Strain along [0001] under uniaxial stress and the band gap of Zn2Cd2SeS3 (R3m)

This section determines the strain along [0001] under uniaxial stress at which Zn2Cd2SeS3 (R3m) has a band gap of 1.485 eV, within 0.020 eV, using r2SCANh in VASP. All calculations use structures relaxed beforehand with r2SCAN. Calculations can only be run at -1.5, 0, +1.5 and +3 %.

The first run, at 0 %, gives 1.524 eV. Too high so far. A single run cannot show the direction, so the next run is at +3 %, which gives 1.300 eV. With the target bracketed by 0 % and +3 %, the run at +1.5 % follows, giving 1.423 eV. The search ends without a match. Between 0 % and +1.5 %, which are neighbours among the available settings, the target of 1.485 eV is bracketed, yet both results miss the tolerance. The nearer one belongs to 0 % (1.524 eV), and linear interpolation puts the target at about +0.6 %.